This section searches for the pressure at which MoP (WC type) has a basal-plane Drude plasma energy of 5.18 eV, within 0.01 eV. The runs use r2SCAN in the unnamed code. The data set covers 0, 2, 4 and 6 GPa and no intermediate settings.

A first calculation at 6 GPa yields 5.32 eV.

With the first run at an extreme setting and a result above the target, there is no room to go further out. The search continues with 4 GPa and obtains 5.27 eV.

Drawing a straight line through the last two results puts the target near 0.4 GPa. The closest setting on offer, 0 GPa, gives 5.18 eV.

With the target of 5.18 eV met within the tolerance, the search ends.